Search among crystals that contain sulfur for a crystal with the wanted effective electron mass

The goal is an effective electron mass of 0.257 mₑ, with a tolerance of 0.009 mₑ. We go through 11 crystals that contain sulfur one at a time and calculate the effective electron mass with r2SCAN+D3(BJ) in VASP 6.6.1. Before these calculations, we relax all crystal structures with PBE+D3(BJ).

Earlier calculations provide the following values of the minimum direct gap for the candidates.

| candidate | minimum direct gap (eV) |
|---|---|
| GaInSeS (R3m) | 1.19 |
| GeSn2Se4S2 (Cm) | 0.71 |
| In8TeSe6S (R3m) | 0.72 |
| GaInS2 (R3m) | 1.37 |
| GaIn3Se3S (P3m1) | 0.87 |
| GaInS2 (P3m1) | 1.38 |
| ZnPS3 (C2/m) | 2.78 |
| Bi2Sb2Se3S3 (R3m) | 0.51 |
| In4Te2SeS (Cm) | 0.50 |
| GeSnS4 (P2/m) | 1.31 |
| Ga4Tl4Se5S3 (P3m1) | 0.37 |

The choice follows a trend in earlier results for crystals that contain sulfur: where the minimum direct gap is larger, the effective electron mass is mostly larger as well.

A calculation on In8TeSe6S opens the search and returns 0.115 mₑ.

Since the value is too low, the next choice is GaInS2 (P3m1), with a larger minimum direct gap of 1.38 eV. The calculation returns 0.188 mₑ.

Too low, so we turn to ZnPS3, whose minimum direct gap of 2.78 eV is larger. It gives 0.324 mₑ.

Based on the completed runs and the rule that guides the search, the wanted crystal should show minimum direct gap between 1.38 eV and 2.78 eV. None of the untried candidates lies in that window, so the search closes here. The nearest value belongs to ZnPS3, which gives 0.324 mₑ.